Search across 11 sheets that contain tellurium. Target electron affinity: 4.63 eV ± 0.05 eV. Each candidate is run with LDA in SIESTA 5.4.2. For each candidate, band gap is already known from earlier calculations:

| candidate | form | band gap (eV) |
|---|---|---|
| MnBi2Te4 | 2 layers | 0.37 |
| Zr3TeSeS4 | single layer | 0.45 |
| Sb4Te5Se | 2 layers | 0.31 |
| Bi2Te3 | 2 layers | 0.54 |
| Bi2Te2Se | 2 layers | 0.46 |
| SnBi2Te4 | single layer | 0.79 |
| Bi4Te3Se3 | 2 layers | 0.48 |
| Hf3TeSeS4 | single layer | 0.49 |
| WTe2 | 3 layers | 0.83 |
| SnSb2Te4 | single layer | 0.66 |
| WTeSe | 2 layers | 1.10 |

Among sheets that contain tellurium, earlier results link a larger band gap to a smaller electron affinity in most cases. The search uses this to pick the next candidate. Starting with WTe2, the electron affinity comes out as 3.97 eV. The result is below target, so Bi4Te3Se3, with a smaller band gap of 0.48 eV, is next. It gives 5.06 eV. The last two points, joined by a straight line, reach the target at band gap ≈ 0.62 eV. Next SnSb2Te4 (0.66 eV): 4.36 eV. Linear estimate: band gap near 0.59 eV. Bi2Te3, at 0.54 eV, is nearest among those left and gives 4.62 eV. This crystal is the one the search was looking for.